Target density for CdHgTeS (P3m1): search over share of Hg replaced by Mg

This search targets a density of 4.196 g/cm³, within 0.100 g/cm³, for CdHgTeS (P3m1), varying the share of Hg replaced by Mg. All runs use r2SCAN in VASP 6.6.1. Runs can be performed at 0, 16.7, 50, 83.3 and 100 %, and at no other setting.

At 0 %, the first run yields 6.453 g/cm³. The first run used the extreme setting at one end of the available range, and its value was already too high. Only settings on one side of it could therefore bring the value down, and the next run used 16.7 %, which gave 6.087 g/cm³. Moving further in the same direction, the next run at 83.3 % gives 4.609 g/cm³, since the last step was not sufficient. The last change moved toward the target but fell short, so the next run is at 100 %, further in the same direction. It gives 4.232 g/cm³. This is within the tolerance, and the search was stopped after four runs.